Target: a volume per atom of 12.57 Å³ for Ni2SiGe (P2_1/m), within 0.01 Å³. Setting to vary: strain along [100] under uniaxial stress. Each value is calculated with PBEsol in VASP. The available settings are -2.4, -1.2, 0, +1.2 and +2.4 %. No other values can be run.

The first run is at 0 %. It gives 12.48 Å³. We try +2.4 % next, because the value is too low and stretching a crystal usually gives it more volume. The run gives 12.56 Å³. This meets the target of 12.57 Å³. The search took two runs.